### Finding the strain along [110] under uniaxial stress that gives WSi2 (I4/mmm) a target transverse strain

Goal: a transverse strain of 0.16 % for WSi2 (I4/mmm), within 0.04 %, by varying the strain along [110] under uniaxial stress. All runs use MACE-MPA-0 in MACE. Calculations can be run at -2, -1, +1 and +2 % and at no other settings.

Run 1 at -2 %: 0.37 %.

It is known that a crystal that is stretched in one direction usually shrinks across it. As the value so far is too high, -1 % is chosen next and yields 0.18 %.

The tolerance is met, which completes the search after two runs.